**The elastic constant C11 of crystals that contain tin and a search for a target value**

There are 8 crystals that contain tin to choose from, and the one wanted has an elastic constant C11 of 71 GPa, to within 6 GPa. Its elastic constant C11 is found by calculations with MACE-MPA-0 in MACE 0.3.16, done for one candidate after another.

The following table shows the mean nearest-neighbour distance of the candidates, which is known from earlier calculations.

```
candidate,mean nearest-neighbour distance (Å)
SrAl2SnO6 (P4/mmm),2.0335
CaLi4HgSn2 (R-3m),2.8452
Sr3SnSe (P3m1),3.2291
Si4GeSn (P3m1),2.4261
Si2GeSn2 (R3m),2.5305
Ba2ZrSnS6 (P4/mmm),2.7265
FeNiSn2 (P6/mmm),2.6499
KBaNbSnO6 (F-43m),2.2088
```

Among crystals that contain tin, the elastic constant C11 has mostly been found to decrease as the mean nearest-neighbour distance becomes larger in earlier results, so this helped decide which candidate to try next.

Ba2ZrSnS6 is calculated first, with a result of 111 GPa. This is too high, so the next candidate has a larger mean nearest-neighbour distance: CaLi4HgSn2, with 2.8452 Å. It gives 65 GPa. With this value inside the tolerance, this crystal is the one that was looked for.